Sought: which of 11 crystals that contain nitrogen has a maximum zone-centre phonon frequency without LO shift of 482 cm⁻¹, within 20 cm⁻¹. The maximum zone-centre phonon frequency without LO shift is calculated with PBE in VASP 6.6.1, one candidate at a time.

Listed below is the mean atomic mass of each candidate, known beforehand.

| candidate | structure | mean atomic mass (u) |
|---|---|---|
| YN | rock salt | 51 |
| Sr2IN | R-3m | 79 |
| Ta2CN | P-6m2 | 97 |
| InAlN2 | Pmn2_1 | 42 |
| Sc2InN3 | I4/mmm | 41 |
| ZnGeAsN | P3m1 | 57 |
| Al7GaN8 | Pm | 23 |
| Zr2CN | P-3m1 | 52 |
| B4P3N | P-43m | 19 |
| La2PN | P4/mmm | 81 |
| AlGa5N6 | P3m1 | 38 |

Previous results for crystals that contain nitrogen indicate that a higher mean atomic mass mostly comes with a lower maximum zone-centre phonon frequency without LO shift. Candidates were chosen with this in mind.

A first calculation, for InAlN2, gives 704 cm⁻¹. To bring the result down, ZnGeAsN is calculated next, with a higher mean atomic mass of 57 u. It gives 471 cm⁻¹. With this, a crystal matching the target of 482 cm⁻¹ is identified. The search ends here.